The question for Ba2Ag2SeC (P-6m2) is at which pressure its volume per atom reaches 24.8 Å³, within 0.1 Å³. We answer it with PET-MAD-S 1.6 calculations in UPET. It is worth keeping in mind that the runs are limited to a fixed set of settings, namely 0, 0.5, 1 and 1.5 GPa.

A first calculation at 0 GPa yields 25.6 Å³. As pressure lowers the volume per atom, and the present value is too high, the search moves towards 0.5 GPa. With this setting we obtain 25.2 Å³. Drawing a straight line through the last two results, we expect the target near 1.00 GPa. We run the closest available setting, 1 GPa, and obtain 24.8 Å³. With this value inside the tolerance, the search is complete after three runs.